## A worked example: setting the volume per atom of CoCu (WC type) through the biaxial strain in the (10-10) plane

Our question concerns CoCu (WC type): for which biaxial strain in the (10-10) plane is its volume per atom equal to 11.44 Å³, within a tolerance of 0.01 Å³? We answer it by calculation, using MACE with MACE-MPA-0. It should be kept in mind that runs are possible at 0, +0.75, +1.5 and +2.25 % and at no other settings.

At +0.75 %, the calculated value is 11.53 Å³.

The current value is too high. From physics we expect the following: stretching a crystal usually gives it more volume. Following this, we continue with 0 % and obtain 11.44 Å³.

With this result the target is met within the tolerance. In total the search required two runs.